Our goal was a volume per atom of 38.26 Å³, within 0.80 Å³, for Ca (fcc). The question was which share of Ca replaced by Li gave this, and we found out by calculation with PET-OMAD-S in UPET 0.3.1. We could only run calculations at 0, 25, 50, 75 and 100 %, so we limited the search to these settings.

We began with a run at 100 %, which gave 20.22 Å³. We had started at one end of the range, and the result there was already too low. Because no setting lay further out on that side, the search could only continue in the other direction. The next run used 50 % and returned 30.51 Å³. The direction was right and the step too small. A run further on, at 0 %, gave 40.50 Å³. Since the target fell between the values at 0 % and 50 %, the next run was at 25 %, in between. The result was 36.38 Å³. The search finished with no match. Between the neighbouring settings 0 % and 25 % the result passed through the target of 38.26 Å³, but neither run came within the tolerance. The closer of the two was 25 %, which gave 36.38 Å³. A straight line through both results reached the target at about 14 %.

For reference, every run from the steps above is collected here in the order it was carried out.

```
share replaced (%)  volume per atom (Å³)
100                                20.22
50                                 30.51
0                                  40.50
25                                 36.38
```